The question here is which of 11 crystals that contain boron has a formation energy of −0.686 eV/atom, within 0.050 eV/atom. The formation energy is calculated for one candidate at a time with HSE06 in VASP. From earlier calculations, the mean nearest-neighbour distance is available for every candidate. These values appear in the table that follows.

```
candidate,mean nearest-neighbour distance (Å)
B8SbAsP6 (Amm2),1.974
B2SbP (P-4m2),2.066
ScBN2 (R3m),1.700
Na4InBH8Cl2O8 (P-4m2),1.379
Ga3BN4 (P-43m),1.748
InB4Sb4P (I-4),2.192
GaBN2 (R3m),1.646
InBN2 (R3m),1.699
Ga2BP3 (Imm2),2.109
CuBSeS (P-4),2.079
AlBN2 (R3m),1.638
```

Within crystals that contain boron, earlier results show that the formation energy is mostly higher where the mean nearest-neighbour distance is larger. This tendency guides the selection. With CuBSeS as the first candidate, the result is −0.339 eV/atom. Too high a result points to a smaller mean nearest-neighbour distance, and B8SbAsP6, at 1.974 Å, is calculated next, yielding −0.295 eV/atom. Moving away from the target, the result for B8SbAsP6 runs against the rule of thumb, and mean nearest-neighbour distance evidently is not all that counts. The search goes on. To bring the value down, the next candidate is ScBN2, whose mean nearest-neighbour distance is smaller at 1.700 Å. The result is −0.719 eV/atom. Here the tolerance is met, and this crystal is the one that was looked for.